# Pressure as a control on the mean nearest-neighbour distance of Si3GeC4 (Pmm2)

We sought the pressure at which the mean nearest-neighbour distance of Si3GeC4 (Pmm2) reached 1.8624 Å to within 0.0005 Å, using LDA calculations in VASP 6.6.1. Runs were possible only at 0, 1, 2 and 4 GPa.

Starting at 0 GPa, we obtained 1.8633 Å. The result so far was too high. It is known that pressure usually brings the atoms closer together, so 2 GPa was chosen next and gave 1.8580 Å. With the target between the values at 0 GPa and 2 GPa, the next choice was 1 GPa. This gave 1.8606 Å. The target of 1.8624 Å fell between the results of two adjacent settings, 0 GPa and 1 GPa. Neither was within the tolerance, so the search found no setting. The closest result, 1.8633 Å, came from 0 GPa. A linear estimate placed the target near 0.3 GPa.